The density of BN (zinc blende) should come to 3.451 g/cm³, within 0.006 g/cm³. The question is which biaxial strain in the (001) plane achieves this. Runs with CHGNet 0.3.0 in the chgnet package are used to find out. The search is limited to -2, -1, 0, +1 and +2 %. Runs cannot be made at any other setting.

The first run is at 0 %. It gives 3.468 g/cm³.

So far the result is too high. Since stretching a crystal usually lowers its density, the search moves to +2 %. That run gives 3.406 g/cm³.

The last two runs suggest, on a straight line, a setting of about +0.5 %. The nearest available one is +1 %. At +1 %, the value is 3.437 g/cm³.

No setting meets the target. Its value, 3.451 g/cm³, falls between the results for 0 % and +1 %. These two settings are neighbours. Both miss by more than the tolerance. +1 % comes closest, with 3.437 g/cm³. Linear interpolation puts the target at about +0.5 %.